The question is at which biaxial strain in the (11-20) plane the net spin moment per atom of MnSe (NiAs type) reaches 2.05 μB, within 0.01 μB. Calculations with RPBE in GPAW answer it. The crystal structures had been relaxed beforehand with a different method, PBEsol. Runs can be carried out at 0, +1.2, +2.4 and +3.6 % and at no other settings.

We begin with a run at +3.6 %. This gives 2.08 μB.

With the starting setting at the edge of what is available and its result above the target, the search can only proceed in one direction. It moves to +2.4 %, where the calculation returns 2.05 μB. The result falls inside the tolerance. The search is complete.